Finding the biaxial strain in the (001) plane that gives BaNaZrBiO6 (F-43m) the wanted mean nearest-neighbour distance

At which biaxial strain in the (001) plane does the mean nearest-neighbour distance of BaNaZrBiO6 (F-43m) reach 2.2623 Å, within 0.0007 Å? To answer this, we ran PET-OMat-S calculations in UPET. Keep in mind that results exist only at -0.5, 0, +0.5 and +1 %.

The first run, at +0.5 %, gives 2.2737 Å. The value so far is too high. Since stretching a crystal usually moves its atoms apart, the next setting to try is −0.5 %, which gives 2.2628 Å. It is within the tolerance, so the search is done after two runs.